**The work function of films that contain cadmium and a search for a set value**

We search 12 films that contain cadmium for a work function of 3.5 eV, allowing 0.1 eV. One candidate at a time is calculated with r2SCAN in the unnamed plane-wave code. The mean nearest-neighbour distance of every candidate is already known from earlier calculations. The table lists these values.

| candidate | crystal structure | film | mean nearest-neighbour distance (Å) |
|---|---|---|---|
| Mg3Cd2Cu20P10(001) | – | 9 Å, Cd at the surface | 2.2990 |
| NbCd3(111) | Cu3Au type | 12.2 Å | 2.9609 |
| ZnCdO2(010) | Pmn2_1 | 18.3 Å | 1.9923 |
| Cd3SeS2(11-20) | P-3m1 | 5.8 Å | 2.6958 |
| Hf4CdAu(110) | – | 9 Å, Cd at the surface | 2.8685 |
| Li5Cd2(110) | – | 11 Å, Cd at the surface | 2.8710 |
| Na2CdSi(110) | F-43m | 7.4 Å | 2.8873 |
| CdGeAsP(11-20) | R3m | 6.1 Å | 2.4103 |
| Cd2TeSe(110) | – | 8 Å, Te at the surface | 2.7906 |
| CdSe(110) | rock salt | 6.0 Å | 2.7880 |
| ThCd3(0001) | P6_3/mmc | 9.8 Å | 3.0567 |
| Hf2TlCd(110) | – | 9 Å, Tl at the surface | 3.0282 |

Earlier results hold a useful trend for films that contain cadmium. Their work functions mostly fall as their mean nearest-neighbour distances rise, so a larger mean nearest-neighbour distance points to a smaller work function, and this guides the choice. Starting with ZnCdO2(010), the work function comes out as 5.5 eV. Too high, so we move to a larger mean nearest-neighbour distance. For CdSe(110), with 2.7880 Å, the result is 5.0 eV. The result is too high. With a larger mean nearest-neighbour distance of 3.0567 Å, ThCd3(0001) is next and gives 3.5 eV. The match is within the tolerance, so the search over crystals is complete.